### Locating a target electron affinity among films with (110) faces

Calculations with BLYP in SIESTA, one candidate at a time, are to find which of 8 films with (110) faces has an electron affinity of 3.77 eV within 0.06 eV. The crystal structures had been relaxed beforehand with PBE.

Earlier calculations supply the band gap of the candidates, which the table below collects.

```
candidate      crystal structure                    film  band gap (eV)
In2PN(110)                     –   8 Å, N at the surface          0.214
Lu2Si2O7(110)               C2/m                  10.7 Å          4.116
In2SbP(110)                    –  8 Å, Sb at the surface          0.670
Pb6SeS5(110)                P2/m                   7.4 Å          0.950
InP(110)                       –   8 Å, P at the surface          1.251
SiO2(110)                 C222_1                   4.4 Å          5.633
In2AsP(110)                    –  8 Å, As at the surface          1.088
Cs3K2Cl5(110)             P4/mmm                   8.6 Å          4.509
```

For films with (110) faces, earlier results show that a larger band gap mostly goes with a smaller electron affinity, and this guides the choice.

The calculation for SiO2(110), taken first, yields 2.52 eV.

This result is too low, so a crystal with a smaller band gap is taken next: Lu2Si2O7(110), with a band gap of 4.116 eV. It gives 2.13 eV.

For Lu2Si2O7(110), the result departs from the target despite the rule of thumb. The band gap is evidently not the only factor, and the search proceeds. Since the result is too low, InP(110) is taken next, with its smaller band gap of 1.251 eV. It gives 3.62 eV.

A straight line through the last two results puts the target at a band gap of about 0.963 eV. Of the crystals left, Pb6SeS5(110) comes nearest, at 0.950 eV, and gives 3.73 eV.

The crystal sought is thus found, its value meeting the target of 3.77 eV within the tolerance.